### Finding a match for a specified density of states near the Fermi level among crystals that contain cobalt

We searched among 14 crystals that contain cobalt for one with a density of states near the Fermi level of 0.73 states/eV per atom, within 0.02 states/eV per atom, calculating the density of states near the Fermi level with MS2 in GPAW for one candidate at a time.

The known values of the mean atomic mass for the candidates are collected in the following table.

<table>
<tr><th>candidate</th><th>mean atomic mass (u)</th></tr>
<tr><td>AlCoAg (I4mm)</td><td>65</td></tr>
<tr><td>CoNi3Si2Ge2 (Pm)</td><td>55</td></tr>
<tr><td>AlCo (CsCl type)</td><td>43</td></tr>
<tr><td>Hf2CoNi2Si4 (Imm2)</td><td>72</td></tr>
<tr><td>Hf2CoPt2Si4 (Imm2)</td><td>102</td></tr>
<tr><td>TiCo2Ir (P4/mmm)</td><td>89</td></tr>
<tr><td>CoPt (P4/mmm)</td><td>127</td></tr>
<tr><td>CoNi2Ge6 (I4/mmm)</td><td>68</td></tr>
<tr><td>NbCo2Ir (P4/mmm)</td><td>101</td></tr>
<tr><td>TaCo2Ir (P4/mmm)</td><td>123</td></tr>
<tr><td>Fe2Co5Ni (P4/mmm)</td><td>58</td></tr>
<tr><td>CoNi2Si6 (I4/mmm)</td><td>38</td></tr>
<tr><td>CoSi2 (fluorite)</td><td>38</td></tr>
<tr><td>CrCo2Ge (Heusler)</td><td>61</td></tr>
</table>

Earlier results for crystals that contain cobalt link a higher mean atomic mass to a higher density of states near the Fermi level in most cases, and this tendency served as a guide in choosing among them.

The search started with TaCo2Ir, whose density of states near the Fermi level comes out as 0.48 states/eV per atom. This is below the target, so we turned to a crystal with a higher mean atomic mass, namely CoPt (127 u), which gives 0.72 states/eV per atom. This crystal is therefore the one sought, and the search ended after two runs.